# Selecting among elemental crystals by Fermi velocity

The task is to find which of 8 elemental crystals has a Fermi velocity of 13.42 ×10⁵ m/s, within 0.20 ×10⁵ m/s. The Fermi velocity is computed with revPBE+D3(BJ) in CP2K, one candidate at a time. For each candidate we already have the mean nearest-neighbour distance from previous calculations, as listed here:

| candidate | mean nearest-neighbour distance (Å) |
|---|---|
| In (hcp) | 3.2966 |
| Ag (fcc) | 2.8636 |
| La (hcp) | 3.7226 |
| Tl (hcp) | 3.4046 |
| Au (fcc) | 2.8807 |
| Al (fcc) | 2.7725 |
| Sn (fcc) | 3.3476 |
| Ag (hcp) | 2.8655 |

Earlier results for elemental crystals show that those with a larger mean nearest-neighbour distance mostly have a lower Fermi velocity. We use this to guide the choice of the next candidate.

Run 1: Ag (fcc), giving 14.46 ×10⁵ m/s. Too high. We move to a crystal with a larger mean nearest-neighbour distance, namely Au (2.8807 Å), which gives 13.45 ×10⁵ m/s. That meets the requirement, and this crystal is the one the search was after. The search took two runs.